The aim is to set the pressure so that LaYGa2O6 (P4/mmm) reaches a mean nearest-neighbour distance of 2.072 Å, to within 0.002 Å. Calculations with SevenNet-l3i5 in SevenNet are used for this. We can only run the calculations at 0, 3, 6 and 12 GPa.

The first run is at 0 GPa. It gives 2.095 Å.

The current value is too high. It is known that pressure usually brings the atoms closer together. This points towards 6 GPa, which gives 2.073 Å. That lies within the tolerance. The search is complete after two runs.